## Controlling the mean nearest-neighbour distance of Ni8Si7Ge (Cm) with the biaxial strain in the (001) plane

Runs with PET-OMAD-S in UPET were used to locate the biaxial strain in the (001) plane at which the mean nearest-neighbour distance of Ni8Si7Ge (Cm) equals 2.2712 Å to within 0.0005 Å. Only -1.6, -0.8, 0, +0.8 and +1.6 % are available as settings for the runs.

At 0 %, the first calculation gives 2.2728 Å. So far the value is too high. The next setting follows from the fact that stretching a crystal usually moves its atoms apart, which points to -0.8 %. Its result is 2.2710 Å.

That result is within the tolerance of the target, which ends the search. Interpolated, the exact target of 2.2712 Å corresponds to about -0.711 %.